Problem: which of 9 crystals of four elements has an effective hole mass of 1.56 mₑ, within 0.06 mₑ? I calculate the effective hole mass with PW91 in PySCF 2.15.1, one candidate at a time. The structures used here had already been relaxed with PBEsol.

From earlier calculations, the candidates have the following band gaps.

| candidate | band gap (eV) |
|---|---|
| CdSiCS (P3m1) | 0.68 |
| GePbSeS (Pmc2_1) | 0.76 |
| Tl2SnPbI6 (P4/mmm) | 0.48 |
| Cs2SnPbI6 (P4/mmm) | 0.61 |
| ScAl2GaO6 (R3) | 4.72 |
| ScAl2GaN4 (P-42m) | 3.00 |
| YAl2GaN4 (P-42m) | 1.86 |
| SrTi2PbO6 (P4mm) | 1.87 |
| AlIn2SbP2 (Imm2) | 0.32 |

Earlier results for crystals of four elements show that those with a larger band gap mostly have a larger effective hole mass. I use this to choose the next candidate. For Tl2SnPbI6, my first candidate, I obtain 0.05 mₑ. Too low. I move to a larger band gap and choose ScAl2GaN4 (3.00 eV), which gives 2.33 mₑ. The straight line through the last two results crosses the target at a band gap of about 2.15 eV. I therefore calculate SrTi2PbO6 (1.87 eV), which gives 1.52 mₑ. This crystal meets the requirement, and the search ends.